**Finding the biaxial strain in the (001) plane that sets the volume per atom of MnFe (P4/nmm)**

This search looks for the biaxial strain in the (001) plane at which the volume per atom of MnFe (P4/nmm) comes to 10.74 Å³, within 0.01 Å³. Each run uses PBEsol in GPAW. Only the values -1.5, 0, +0.75 and +1.5 % can be sampled in the calculations.

We start at 0 %. The result is 10.84 Å³. The value is too high at this point. We moved to -1.5 %, since stretching a crystal usually gives it more volume. The new value is 10.74 Å³. This is within the tolerance of the target. The search ends here.